The goal is to find, among 12 crystals of space group R-3c, a crystal whose volume per atom is 7.660 Å³ to within 0.700 Å³. The volume per atom was computed with PBE in the unnamed code, candidate by candidate. For each candidate, the mean atomic mass is already available:

| candidate | mean atomic mass (u) |
|---|---|
| Al4Ni | 33.32 |
| Ge3Se2 | 75.17 |
| Si3Se2 | 48.44 |
| Sb2Se3 | 96.09 |
| Pb2Cl3 | 104.15 |
| Sc3H2 | 27.38 |
| Be2B3 | 10.09 |
| Na3SF | 24.01 |
| Sn3Se2 | 102.81 |
| SrInCl3 | 61.76 |
| Mo3P2 | 69.96 |
| Ge2Se3 | 76.43 |

Among crystals of space group R-3c, the earlier data show mean atomic mass and volume per atom mostly rising together: a higher mean atomic mass usually means a larger volume per atom. The choice of candidates follows that. The first candidate is Ge2Se3, and its volume per atom comes out at 24.019 Å³. That's above the target. Next is Be2B3, whose mean atomic mass is lower at 10.09 u, and it gives 7.202 Å³. This one meets the target of 7.660 Å³, so the search ends here after two runs.